Finding a crystal with a chosen effective electron mass among crystals that contain oxygen

In this exercise we search among 10 crystals that contain oxygen for one whose effective electron mass is 0.202 mₑ within 0.030 mₑ. Each candidate is calculated in turn with PBEsol in FLEUR MaX-R8.1. We start from structures that had already been relaxed with PBE. For each candidate, the band gap has been calculated before, and we gather these values in the table below.

\begin{tabular}{lr}
\hline
candidate & band gap (eV) \\
\hline
LiSn2BiO6 (P4/mmm) & 1.5 \\
HfO2 (rutile) & 3.8 \\
LaScO3 (P3m1) & 3.4 \\
MgZnO2 (R-3m) & 2.3 \\
SiGeSn2O8 (Immm) & 1.1 \\
LiBiO2 (R-3m) & 1.1 \\
ScInCu2O4 (P-3m1) & 0.6 \\
KNbO3 (R3m) & 2.4 \\
GeO2 (rutile) & 1.2 \\
La2Zr2O7 (Fd-3m) & 3.9 \\
\hline
\end{tabular}

The search is guided by a trend seen in earlier results for crystals that contain oxygen. In these, the ones with a larger band gap mostly have a larger effective electron mass as well.

We start with MgZnO2, for which the calculation gives 0.256 mₑ. We are above the target and therefore move to a smaller band gap. For LiSn2BiO6, at 1.5 eV, we find 0.345 mₑ. With LiSn2BiO6 the value moved the wrong way, which shows that the band gap is not the only thing that matters. We carry on. Since the result is too high, we choose SiGeSn2O8, whose band gap of 1.1 eV is smaller. The calculation gives 0.204 mₑ. With this result the search ends, since the crystal matches the target of 0.202 mₑ.